The aim is to find, among 11 point defects in crystals that contain indium, one with a defect formation energy of 6.0 eV to within 0.2 eV. Each candidate was calculated in turn with PBEsol in Quantum ESPRESSO. Earlier calculations give the outward shift of the neighbours of each candidate:

| candidate | crystal structure | defect | mean outward shift of neighbours (Å) |
|---|---|---|---|
| GaInN2 | P3m1 | In vacancy (site 2 of 2), cell of 31 atoms | 0.11 |
| YSc2InN4 | P2/m | N vacancy (next to 2 In, 3 Sc and 1 Y), cell of 31 atoms | 0.05 |
| Al3InN4 | Pm-3m | Al-on-In antisite, cell of 32 atoms | -0.11 |
| AlGa2InO6 | R3 | In-on-Al antisite, cell of 40 atoms | 0.17 |
| ZnIn4CdO8 | F-43m | In vacancy, cell of 27 atoms | 0.20 |
| Al2GaIn3As6 | P3m1 | Ga-on-As antisite (site 2 of 6), cell of 36 atoms | -0.01 |
| In2CdSe4 | P-42m | In-on-Cd antisite, cell of 28 atoms | -0.02 |
| YIn2N3 | P-3m1 | N vacancy (next to 6 In), cell of 23 atoms | 0.00 |
| Zn3In2O6 | R3m | O vacancy (site 6 of 6), cell of 32 atoms | -0.07 |
| Al2GaInN4 | Pm | Ga-on-Al antisite (site 1 of 2), cell of 32 atoms | 0.05 |
| CaIn2 | P6_3/mmc | Ca vacancy, cell of 35 atoms | -0.07 |

Going by earlier results for point defects in crystals that contain indium, candidates with a larger outward shift of the neighbours should mostly have a higher defect formation energy, so the choice is made on that basis. We began with the Ca vacancy in CaIn2, which gives 0.4 eV. The result is below the target, so we moved to the In vacancy in GaInN2, whose outward shift of the neighbours is larger at 0.11 Å. It gives 6.0 eV. So this is the one, and the search is complete after two runs.